Which of 8 crystals with the Heusler structure that contain copper has an elastic constant C44 of 64.0 GPa, within 1.0 GPa? The elastic constant C44 is computed one candidate at a time with PBE in GPAW 26.7.0. Each candidate's formation energy, from earlier calculations:

```
candidate,formation energy (eV/atom)
ZrCu2Au,-0.2878
ZrCu2Hg,-0.1511
CuAg2Sn,0.1023
ZrCu2Ag,-0.0984
CuRh2Sn,-0.3320
Al2CoCu,-0.3609
ZrCdCu2,-0.1795
ZrAlCu2,-0.3729
```

For crystals with the Heusler structure that contain copper, previous calculations show formation energy and elastic constant C44 mostly moving in opposite directions: a higher formation energy, a lower elastic constant C44. The choice follows from that. The first candidate is CuAg2Sn, with an elastic constant C44 of 33.3 GPa. As the value fell short of the target, ZrCu2Ag, whose formation energy is lower at −0.0984 eV/atom, was calculated next and gave 63.7 GPa. It matches 64.0 GPa, which ends the search after two runs.